### Which pressure gives GeO2 (rutile) the wanted minimum optical phonon frequency

Which pressure puts the minimum optical phonon frequency of GeO2 (rutile) at 141.51 cm⁻¹, allowing 1.00 cm⁻¹ either way? Runs with PBEsol in Quantum ESPRESSO provide the answer. The calculations could be run only at 0, 3, 6, 9 and 12 GPa.

We start at 0 GPa. The result is 147.56 cm⁻¹.

The first run sat at one end of the range of settings, and its result came out too high. That leaves settings on one side only. The next run, at 6 GPa, gives 134.56 cm⁻¹.

Drawing a straight line through the last two results points to about 2.8 GPa. The closest setting we can use is 3 GPa. It gives 141.14 cm⁻¹.

The value falls within the tolerance. With three runs, the search is complete.